We look for the strain along [0001] under uniaxial stress at which GaInN2 (P3m1) has a mean nearest-neighbour distance of 1.985 Å. A difference of 0.001 Å is allowed. The runs use PET-OMAD-S+D3(BJ) in UPET. The choice is limited to -1.2, 0, +1.2 and +2.4 %. A run at a setting in between is not possible.

The first run, at +1.2 %, gives 1.990 Å. From physics we know that stretching a crystal usually moves its atoms apart. The current value is too high, so we move to -1.2 %. The result is 1.979 Å. The linear estimate from the last two runs is about +0.1 %. The closest setting we can use is 0 %. There the result is 1.984 Å. That is within the tolerance, so the search stops here.